### Li2Mn3CdO8 (R-3m): the biaxial strain in the (11-20) plane that gives a chosen volume per atom

The volume per atom of Li2Mn3CdO8 (R-3m) should reach 12.1 Å³ within 0.1 Å³. The biaxial strain in the (11-20) plane is varied to find the point. Method: MACE-MPA-0, program: MACE. Calculations can be done for -3, -1.5, 0, +1.5 and +3 % and for no other settings.

The first run is at 0 %. It gives 11.8 Å³. The value so far is too low. It is known that stretching a crystal usually gives it more volume. So the next setting is +1.5 %. It gives 12.1 Å³. This is close enough. The search is complete after two runs.